Tuning the lattice parameter c of InAlN2 (P-4m2) through the pressure

This search concerns InAlN2 (P-4m2). We want its lattice parameter c to come to 4.7192 Å, within 0.0020 Å, by choosing the pressure. Each setting is calculated with PET-MAD-S 1.6 in UPET. The runs are limited to 0, 1.5, 3 and 6 GPa.

The first run is at 0 GPa. It gives 4.7326 Å.
Our value is too high. It is known that pressure usually shortens the lattice parameters. This points to 1.5 GPa as the next setting. With 1.5 GPa, the value is 4.7199 Å.
The tolerance is met. The search took two runs in total.